### AlP (wurtzite): biaxial strain in the (0001) plane required for a given band gap

The biaxial strain in the (0001) plane at which the band gap of AlP (wurtzite) equals 2.56 eV, to within 0.01 eV, is found by calculations in ABINIT 10.8.3 with G0W0@PBE. The geometries come from an earlier relaxation with PBEsol. Admissible settings: -1, 0, +1 and +2 %. No intermediate values can be computed.

The first run, at 0 %, gives 2.77 eV. The value lies above the target. With only one run, the direction is unknown, so -1 % is tried next. It yields 2.80 eV. Wrong direction. The next run, at +1 % on the other side, gives 2.71 eV. The last step went the right way but not far enough, so the next run is at +2 %, further on. It gives 2.57 eV. The deviation from the target 2.56 eV is within the tolerance. The search ends here.